At which pressure does the lattice parameter c of NaNO3 (R-3c) come to 15.3527 Å, within 0.0800 Å? r2SCAN calculations in VASP were used to find out. The available runs covered 0, 2, 4, 6 and 8 GPa, and nothing in between or beyond.

A first calculation at 0 GPa returned 16.2442 Å.

Because pressure usually shortens the lattice parameters, and because the value so far was too high, the search continued with 4 GPa. This run gave 15.2998 Å.

This was within the tolerance, and the search ended after two runs.